# Picking out one of the crystals that contain mercury by its entropy at 298 K

Among 13 crystals that contain mercury, I looked for one with an entropy at 298 K of 38.63 J/(K·mol of atoms) (within 0.70 J/(K·mol of atoms)), calculating the candidates one after another with PET-OMAD-S in UPET 0.3.1. For each candidate, the mean nearest-neighbour distance is known from previous calculations and is shown below.

```
candidate,mean nearest-neighbour distance (Å)
NiCu2Hg (P4/mmm),2.62
Zn3HgTe4 (P-43m),2.66
Cu2HgI4 (P-42m),2.62
ZnHgS2 (R3m),2.37
HgAl2Se4 (I-4),2.44
K2HgO2 (I4/mmm),2.23
YHg (CsCl type),3.17
ZnHgS2 (P3m1),2.37
Ga2HgS4 (I-4),2.32
CdHgSeS (P3m1),2.56
BeHgS2 (R3m),2.19
LiHgP (half-Heusler),2.62
ZnHgSe2 (P-4m2),2.50
```

In earlier results for crystals that contain mercury, those with a larger mean nearest-neighbour distance have mostly had a higher entropy at 298 K as well, and this guides the choice here.

The search begins with CdHgSeS, for which the entropy at 298 K is 44.02 J/(K·mol of atoms).

Being too high, this calls for a candidate with a mean nearest-neighbour distance that is smaller. ZnHgS2 (R3m), at 2.37 Å, gives 36.56 J/(K·mol of atoms).

A linear estimate from the last two results points to a mean nearest-neighbour distance of roughly 2.42 Å. The nearest remaining crystal is HgAl2Se4 (2.44 Å), and its result is 36.75 J/(K·mol of atoms).

As the result lies below the target, the search continues with ZnHgSe2, where the mean nearest-neighbour distance is larger at 2.50 Å, and obtains 43.10 J/(K·mol of atoms).

Unfortunately this one ends without a hit. Every result so far, read together with the rule that steered the search, points to a mean nearest-neighbour distance between 2.44 Å and 2.50 Å, and none of the candidates we haven't tried yet lies in that range. For the record, HgAl2Se4 came closest to 38.63 J/(K·mol of atoms) with 36.75 J/(K·mol of atoms).